**Setting the density of GaInAs2 (P-4m2) by variation of biaxial strain in the (001) plane**

For GaInAs2 (P-4m2), the biaxial strain in the (001) plane is varied until the density comes to 5.28 g/cm³ within 0.01 g/cm³. Method: vdW-DF-C09, program: SIESTA. Calculations can be carried out at -1.5, -0.75, 0, +0.75 and +1.5 % and at no other settings.

A first run at 0 % gives 5.32 g/cm³.

The value so far is too high. Since stretching a crystal usually lowers its density, the next setting was taken on the side this indicates: +0.75 %, which gave 5.28 g/cm³.

The value is within the tolerance, and the search was stopped here, after two runs.